There are 13 crystals that contain iodine to choose from. We look for one with a band gap of 0.93 eV, within 0.20 eV. The band gap is calculated with PBEsol in Quantum ESPRESSO, one candidate at a time. For each candidate, the formation energy is already known from previous calculations. The table collects them.

```
candidate            formation energy (eV/atom)
RbPb2I5 (I4/mcm)                          -1.04
Ba2SrPbI2Cl2F4 (Pm)                       -2.78
AgAu3Hg4Te4I4 (Pm)                        -0.16
La3In4I (I4/mcm)                          -0.81
CuAsPI (Pmm2)                              0.32
Rb4I3Br (Pm-3m)                           -1.69
Y3Si2I (P-3m1)                            -0.91
LiI (rock salt)                           -1.39
RbK5I6 (C2/m)                             -1.63
CuAg3I4 (P-43m)                           -0.33
LiAlPI (P6_3mc)                           -0.17
CaMg2CdI2N2 (Cmm2)                        -0.68
Ca2MgCdI2N2 (Cmm2)                        -0.76
```

Among crystals that contain iodine, a higher formation energy mostly goes with a smaller band gap. This is known from earlier results. It guides the choice of candidates.

1. First comes CuAsPI. The calculated band gap is 0.00 eV.
2. We are below the target. Next is AgAu3Hg4Te4I4, with a lower formation energy of -0.16 eV/atom. Its result is 0.45 eV.
3. The last two results give a linear estimate. The target should lie at a formation energy of about -0.67 eV/atom. Among those left, CaMg2CdI2N2 is closest at -0.68 eV/atom. It yields 1.07 eV.

This crystal meets the tolerance. The search ends after three runs.